## Matching a set band gap among crystals that contain gallium

The question is which of 13 crystals that contain gallium reaches a band gap of 0.7 eV, within 0.1 eV. Candidates are calculated one after another using LAK in VASP. Relaxation was done separately, with PBEsol, ahead of these calculations.

Each candidate is listed with its mean atomic mass, which is already known.

```
candidate    structure  mean atomic mass (u)
Ga5InSb5N         Pmm2                    91
LiGaO2          Pna2_1                    27
ScGaInN3            Cm                    45
AlGa3Sb3As         R3m                    85
GaInS2          Pmn2_1                    62
Al3Ga3In2N8         Pm                    39
Ga2In3Sb4As       Imm2                   105
Ga3InCu4O8       P-3m1                    44
AlGa3Sb2N2        Cmm2                    63
Nb3Ga            Pm-3n                    87
Ga4InP5            R3m                    55
Ga4SbAs2P           Cm                    73
Ga3In2As3P2         Cm                    73
```

Among crystals that contain gallium, a higher mean atomic mass has mostly gone with a smaller band gap in earlier results, so that guides which candidate to try. The first candidate is GaInS2. Its band gap comes out as 2.0 eV. Since the value is too high, Nb3Ga is tried next for its higher mean atomic mass of 87 u. It gives 0.0 eV. Since the value is too low, Ga4SbAs2P is tried next for its lower mean atomic mass of 73 u. It gives 0.7 eV. This is the crystal sought, and the search ends.